### Setting the lattice parameter a of Al4As2PN (R3m) by pressure

At what pressure does the lattice parameter a of Al4As2PN (R3m) reach 3.68 Å, within 0.01 Å? Calculations with r2SCAN in VASP answer this. Runs are possible only at 0, 3, 6 and 9 GPa.

A first calculation at 0 GPa gives 3.76 Å.

The result is too high, and pressure usually shortens the lattice parameters. So 6 GPa is the next setting. It yields 3.68 Å.

This is within the tolerance. The search ends.